Finding the biaxial strain in the (001) plane that gives Mg3CdO4 (Pm-3m) a chosen strain normal to the plane

Which biaxial strain in the (001) plane gives Mg3CdO4 (Pm-3m) a strain normal to the plane of -1.5 %, within 0.2 %? Runs with PET-OMat-S in UPET 0.3.1 settle it. Runs are possible only at the following settings: -2, -1, +1 and +2 %.

The search starts at -1 %, with a result of 0.9 %. +1 % comes next, because a crystal that is stretched in a plane usually gets thinner across it and the value so far is too high. It gives -0.8 %. The last two results, joined by a straight line, hit the target at about +1.8 %. A run at +2 %, the nearest setting, gives -1.6 %. That result is close enough to -1.5 %. The search stops after three runs.